The question here is which biaxial strain in the (100) plane sets the strain normal to the plane of Sr3Ni2O5 (Immm) to -1.22 %, within 0.10 %, and we answer it with PBE calculations in VASP 6.6.1. Only the settings -2.4, -1.2, +1.2 and +2.4 % are open to calculation.

We start at -1.2 % and obtain 0.82 %. The value so far is too high. Since a crystal that is stretched in a plane usually gets thinner across it, the next run moves to +1.2 %, which gives -0.78 %.

From a linear estimate through the last two runs, the target lies at about +1.9 %. The closest setting we can use is +2.4 %, which gives -1.50 %. No available setting meets the target. The neighbours +1.2 % and +2.4 % bracket -1.22 %, yet both miss it by more than the tolerance. +2.4 % comes closest, at -1.50 %, and linear interpolation places the target near +1.9 %.